This part asks at which biaxial strain in the (010) plane the band gap of YSc2AlN4 (C2/m) comes to 0.71 eV, with a tolerance of 0.01 eV. To answer this, calculations were run with SCAN in VASP 6.6.1. Before these calculations, the crystal structures were relaxed with r2SCAN, which is another method. Only a fixed set of settings is available for the runs, namely -1, 0, +1 and +2 %.

The search starts at 0 %, where the result is 0.76 eV.

Because the result is too high and the direction is not yet known, a second run is made at +2 %. This gives 0.82 eV.

Following a straight line through the last two points, the target should be reached at about -1.7 %. At -1 %, the closest setting available, the result is 0.71 eV.

Since this lies within the tolerance, no further runs are needed.

Below, the runs are shown together in one table, in the same order as they were carried out.

\begin{tabular}{lr}
\hline
strain (\%) & band gap (eV) \\
\hline
0 & 0.76 \\
2 & 0.82 \\
-1 & 0.71 \\
\hline
\end{tabular}